### Search over share of Sn replaced by Si for a chosen lattice parameter a in GeSn (zinc blende)

At which share of Sn replaced by Si does the lattice parameter a of GeSn (zinc blende) come to 6.066 Å, within 0.030 Å? Calculations with PBE in the unnamed plane-wave code are used to answer this. Calculations are available only at the following settings: 0, 25, 50, 75 and 100 %.

A first calculation at 75 % gives 5.748 Å. That falls short of the target, but one point alone does not indicate which way to go. A second run at 100 % gives 5.600 Å.

Drawing a straight line through the last two results gives about 21 % for the target. The run is made at 25 %, the nearest available setting, and yields 6.056 Å. This meets the target: at 25 % the value is 6.056 Å.